Here we search among crystals. There are 11 crystals that contain phosphorus to choose from. We want a band gap of 0.75 eV (within 0.03 eV). Each calculation uses VASP with revTPSS and covers one candidate. From earlier calculations, we have the following values of formation energy.

<table>
<tr><th>candidate</th><th>structure</th><th>formation energy (eV/atom)</th></tr>
<tr><td>AlIn4P5</td><td>I-4m2</td><td>−0.231</td></tr>
<tr><td>InP</td><td>NiAs type</td><td>0.044</td></tr>
<tr><td>In2SbP</td><td>P3m1</td><td>−0.037</td></tr>
<tr><td>InP</td><td>wurtzite</td><td>−0.156</td></tr>
<tr><td>GaIn2Sb2P</td><td>I-4m2</td><td>−0.061</td></tr>
<tr><td>Na3P</td><td>ReO3 type</td><td>−0.238</td></tr>
<tr><td>In2AsP</td><td>R3m</td><td>−0.159</td></tr>
<tr><td>GaInP2</td><td>P3m1</td><td>−0.220</td></tr>
<tr><td>SnP</td><td>rock salt</td><td>−0.085</td></tr>
<tr><td>Ga6In2SbAsP6</td><td>P1</td><td>−0.253</td></tr>
<tr><td>In4SbAsP2</td><td>Pm</td><td>−0.092</td></tr>
</table>

Among crystals that contain phosphorus, a higher formation energy mostly goes with a smaller band gap. This guides our choice.

Our first calculation is for SnP. It gives 0.00 eV. Since the value is too low, a crystal with a lower formation energy is chosen next. This is Ga6In2SbAsP6, with −0.253 eV/atom, and it gives 0.75 eV. This crystal meets the target, 0.75 eV, and we stop after two runs.